# Band gap of Si5SnC6 (P3m1) versus pressure: search for a target value

The band gap of Si5SnC6 (P3m1) should reach 0.54 eV, within 0.01 eV. The pressure needed for this is found by PBEsol calculations in the unnamed plane-wave code. Runs can be made at 0, 1.5, 3, 4.5 and 6 GPa and at no other settings.

We start at 0 GPa and obtain 0.64 eV.

With the value of the first run too high at the extreme setting, the search can proceed in one direction only. It continues with 3 GPa, giving 0.59 eV.

The last two runs, joined by a straight line, point to about 6.0 GPa. The nearest setting, 6 GPa, gives 0.54 eV.

This lies within the tolerance, and the search is complete.